Tuning the density of InSb (rock salt) by biaxial strain in the (001) plane

To find the biaxial strain in the (001) plane at which InSb (rock salt) had a density of 6.728 g/cm³, within 0.007 g/cm³, a series of SevenNet-l3i5 calculations was run in SevenNet. Runs were possible at 0, +0.5, +1 and +1.5 % and at no intermediate or further settings.

A first run was made at 0 % and gave 6.777 g/cm³.

The result up to this point had been too high. As stretching a crystal usually lowers its density, +0.5 % lay on the side that should correct this, and it gave 6.730 g/cm³.

This was within the tolerance, and the search ended there.